A target band gap among crystals that contain potassium

Using G0W0@PBE in VASP 6.6.1, candidates from 11 crystals that contain potassium are calculated one after the other until one has a band gap within 0.20 eV of 3.19 eV. For the structures, a prior PBEsol relaxation was used.

Known mean atomic mass for all candidates:

\begin{tabular}{lrr}
\hline
candidate & structure & mean atomic mass (u) \\
\hline
KPH2SO3 & Cm & 19.02 \\
K3TaO8 & I-42m & 35.52 \\
K4HgAs2 & R-3m & 72.40 \\
K2BrCl & P4/mmm & 48.39 \\
KNbO3 & P4mm & 36.00 \\
K2TaNbO6 & Amm2 & 44.80 \\
KTlCl2 & P-3m1 & 78.59 \\
K2GeF6 & P-3m1 & 29.42 \\
KNa2Cl3 & Immm & 31.90 \\
K2PdBr4 & P4/mmm & 72.03 \\
K2LiBiCl6 & P4/mmm & 50.68 \\
\hline
\end{tabular}

Guiding the choice: in earlier results for crystals that contain potassium, those with a higher mean atomic mass mostly had a smaller band gap.

For KPH2SO3, the first candidate, the calculated band gap is 7.35 eV. Too high. Next is K2BrCl, which has a higher mean atomic mass (48.39 u), giving 7.02 eV. Above target, so the next pick is K4HgAs2, whose mean atomic mass, 72.40 u, is higher. Result: 1.57 eV. The linear estimate from the last two results is a mean atomic mass of about 65.26 u. Of the crystals left, K2PdBr4, at 72.03 u, is nearest, and it gives 3.30 eV. That matches the target within tolerance, and the search ends with this crystal.